## Screening films that contain tellurium by ionisation energy

The task is to find which of 10 films that contain tellurium has an ionisation energy of 4.96 eV, give or take 0.07 eV. Each candidate is calculated in turn with HSE06@PBE, using GPAW. These calculations start from structures that had already been relaxed, using PBEsol rather than the method applied here. Previous calculations have established the band gap of every candidate. These values are collected in the following table.

```
candidate	crystal structure	film	band gap (eV)
Zn2TeS(11-20)	R3m	4.0 Å	3.60
NaLiGa2Te4(100)	I-4	13.5 Å	2.27
MgTe(10-10)	P6_3mc	3.9 Å	3.64
BaPbTe2(110)	–	10 Å, Pb at the surface	1.25
GeSn2Te2Se(11-20)	P3m1	8.5 Å	0.89
ZnCdTeSe(11-20)	P3m1	8.6 Å	2.50
Mg2Zn2TeSe3(11-20)	–	8 Å, Te at the surface	3.28
ZnTe(110)	zinc blende	10.7 Å	2.55
CsInTe3(010)	P2_1/c	13.3 Å	1.83
Zn4TeSe2S(11-20)	P3m1	4.0 Å	3.80
```

Among films that contain tellurium, a larger band gap has mostly gone together with a higher ionisation energy in earlier results, and the search makes use of this.

The first candidate is Zn4TeSe2S(11-20), whose ionisation energy comes out at 6.60 eV. The last result lies above the target, which calls for a smaller band gap. The candidate BaPbTe2(110), at 1.25 eV, yields 5.61 eV. Too high, so we move to a smaller band gap. The choice is GeSn2Te2Se(11-20), whose band gap is 0.89 eV, and its result is 4.73 eV. After three runs, the search comes up empty. The results point to a band gap somewhere between 0.89 eV and 1.25 eV for the wanted crystal, but no remaining candidate has one there. The nearest was GeSn2Te2Se(11-20), at 4.73 eV.